Our target is a volume per atom of 21.66 Å³ for ZrPtSe4 (P2/m), within 0.03 Å³, and the setting to vary is the strain along [100] under uniaxial stress. Each run is an LDA calculation in the unnamed plane-wave code. The choice is limited, as the calculations can be carried out only at -1.5, 0, +1.5 and +3 %.

The first run, at +3 %, gives 21.90 Å³. So far the value is too high. Since stretching a crystal usually gives it more volume, the next setting to try is +1.5 %, which gives 21.67 Å³. Close enough to the target of 21.66 Å³, that result ends the search.